### Searching films that contain scandium for a target band gap

This page follows a search among 11 films that contain scandium for a band gap of 2.284 eV, within 0.070 eV. Each candidate gets its own PBEsol calculation in the unnamed code. We start from the mean nearest-neighbour distance of each candidate, which earlier calculations provide. These values appear in the table below.

```
candidate           crystal structure                     film  mean nearest-neighbour distance (Å)
Sc4AlN5(100)                     I4/m                    3.5 Å                               2.0400
CuScO2(11-20)                       –  10 Å, Sc at the surface                               1.8631
ScAlIn2N4(010)                     Cm                    3.4 Å                               1.9011
ScP(11-20)                   P6_3/mmc                    3.7 Å                               2.5062
Y5Sc10Au3Te12(001)                  –   9 Å, Sc at the surface                               2.8360
ScVSi4(110)                      F222                    8.3 Å                               2.4698
ScNiSb(110)              half-Heusler                   10.7 Å                               2.5358
Sc2Ge2Te4Se(010)                   Cm                    5.8 Å                               2.6889
MgSc(110)                   CsCl type                   12.6 Å                               3.0451
Sc2InN3(10-10)                  P-3m1                   11.1 Å                               2.1184
Sc5NiCu2Ag2(110)                    –   9 Å, Cu at the surface                               2.6575
```

Among films that contain scandium, a larger mean nearest-neighbour distance mostly goes with a smaller band gap, according to earlier results. This guides which candidate we try. For ScP(11-20), the first candidate, we get 0.953 eV. This is too low, so we move to a crystal with a smaller mean nearest-neighbour distance: ScAlIn2N4(010), with 1.9011 Å. It gives 1.751 eV. The value falls short, and CuScO2(11-20) (mean nearest-neighbour distance 1.8631 Å, which is smaller) comes next, giving 2.292 eV. So this crystal is the one we look for, found after three runs.